### Finding the biaxial strain in the (0001) plane that gives Al2AsP (R3m) the desired density

The search described below seeks the biaxial strain in the (0001) plane at which Al2AsP (R3m) has a density of 3.13 g/cm³, within 0.01 g/cm³, with every run done with PET-OMat-S in UPET. Runs are available at -3, -1.5, 0, +1.5 and +3 % and at no other settings, which means the setting in question can only be one of these.

A first calculation at -1.5 % yields 3.06 g/cm³. It is known that stretching a crystal usually lowers its density. With the current value too low, this pointed the search toward -3 %, and the run there gave 3.13 g/cm³. This lies within the tolerance, so the search ends here after two runs.